**Finding the right density among crystals of space group I4/mmm that contain iodine**

Looking for a density of 4.288 g/cm³ within 0.100 g/cm³ among 11 crystals of space group I4/mmm that contain iodine, calculating one candidate at a time with PBEsol in VASP. Known mean atomic mass values for the candidates:

```
candidate	mean atomic mass (u)
Cs2AgBiI4Br2	125.0
CsI3	128.4
Cu3IBr2	79.6
Mg4CI4	68.5
Cs3Rb2I3Br2	111.0
K4IBr2Cl	59.8
Ag3IBr2	101.7
K4I2BrCl	65.7
Cs2RbI3	122.0
Rb2CdI2Cl2	86.9
Na4I2O	51.7
```

In earlier results for crystals of space group I4/mmm that contain iodine, those with a higher mean atomic mass mostly showed a higher density. So we lean on the mean atomic mass when choosing.

1. Run 1 is K4IBr2Cl, and the density comes out as 3.142 g/cm³.
2. That falls short. Trying a higher mean atomic mass with Rb2CdI2Cl2 (86.9 u) gives 4.080 g/cm³.
3. The linear estimate points to a mean atomic mass of about 92.9 u. Closest among the rest is Ag3IBr2, with 101.7 u. Result: 6.967 g/cm³.

After three runs, the search ends without a suitable crystal. By the guiding rule and what we've computed, its mean atomic mass should lie between 86.9 u and 101.7 u. No untried candidate does. The best we got was 4.080 g/cm³, for Rb2CdI2Cl2.